The exercise asked which of 12 crystals of three elements had a mean nearest-neighbour distance of 2.13 Å, within 0.05 Å. The mean nearest-neighbour distance was calculated with PBEsol in VASP 6.6.1, one candidate at a time. The table below listed the candidates with their mean atomic mass, which was known before the search began.

```
candidate          mean atomic mass (u)
MnGaNi2 (I4/mmm)                  60.51
Si3C3N8 (R-3m)                    16.60
Ag3BO3 (R32)                      54.63
La2FeO4 (Fmmm)                    56.81
Cu2PSe (R-3m)                     59.26
ScAlO3 (Imma)                     23.99
MgTiN2 (R-3m)                     25.05
Si2GeC (Pm)                       35.20
MgSnO3 (P4mm)                     38.20
Ag2AuSn (P4/mmm)                 132.85
In2Ag2Bi (Cm)                    130.87
Ca2AgSb (Heusler)                 77.45
```

The choice was guided by earlier results for crystals of three elements: among them, a higher mean atomic mass mostly came with a larger mean nearest-neighbour distance. A first run was made for Cu2PSe, giving 2.42 Å. The last value exceeded the target, so MgSnO3, with its lower mean atomic mass of 38.20 u, was calculated next, giving 2.01 Å. Since the value was below the target, the search moved to a higher mean atomic mass with Ag3BO3, at 54.63 u, which gave 1.72 Å. The result for Ag3BO3 moved away from the target, against the rule of thumb, so mean atomic mass was not all that counted. The search went on. Since the value was below the target, the search moved to a higher mean atomic mass with La2FeO4, at 56.81 u, which gave 2.13 Å. This crystal fell within the tolerance, so the search was complete after four runs.